The aim here is to find the biaxial strain in the (0001) plane at which MgCd (P3m1) has a volume per atom of 23.012 Å³, within 0.060 Å³. The volume per atom was calculated with PBE in VASP. Only the settings 0, +1.5, +3 and +4.5 % are accessible in these calculations.

A first run at 0 % gives 22.297 Å³. Our value is too low. We know that stretching a crystal usually gives it more volume, so the next setting to try is +3 %, and it yields 23.030 Å³. That result lies within the tolerance, so the search stops after two runs. Between the runs, an interpolated estimate for exactly 23.012 Å³ is about +2.93 %.